# Which strain along [0001] under uniaxial stress gives Cd2SiGeO6 (R3) the right band gap

Here we're looking for the strain along [0001] under uniaxial stress that gives Cd2SiGeO6 (R3) a band gap of 1.92 eV, within 0.01 eV. The calculations are done with PBEsol in GPAW. Keep in mind that the choices are 0, +0.8, +1.6 and +2.4 %. We can't do a run at any other setting.

Our first run is at 0 %, and it comes out at 2.03 eV.

Here the first run already used the outermost setting and landed too high. With only one side left to try, we take +1.6 %, and the result is 1.92 eV. +1.6 % works, giving 1.92 eV. We needed two runs to get there.